To find the strain along [100] under uniaxial stress that brings the uniaxial stress of TiMoN (I4_1md) to 4.32 GPa (within 0.90 GPa), a series of PET-MAD-S 1.6 calculations was run in UPET. Runs are available only at -2.4, -1.2, +1.2 and +2.4 %.

Starting at −2.4 % yields −9.46 GPa.

The value so far is too low. Since more stretching needs more tensile stress, the next run moves to −1.2 %, which gives −4.67 GPa.

Drawing a straight line through the last two results puts the target near +1.1 %. At +1.2 %, the nearest setting available, the result is 3.92 GPa.

The result meets the target (4.32 GPa) within tolerance. Search complete.

The table below gives every run from this memo, in order of execution.

| strain (%) | uniaxial stress (GPa) |
|---|---|
| −2.4 | −9.46 |
| −1.2 | −4.67 |
| 1.2 | 3.92 |